At which pressure does the density of Ti8C5 (R-3m) reach 5.03 g/cm³, within 0.02 g/cm³? This was determined with GFN1-xTB calculations in tblite. Runs are restricted to 0, 4, 8, 12 and 16 GPa.

The first run, at 16 GPa, gives 5.09 g/cm³.

Because pressure raises the density, a result that is too high points to 12 GPa as the next setting. That run gives 5.02 g/cm³. This lies within the tolerance, so the search ends here.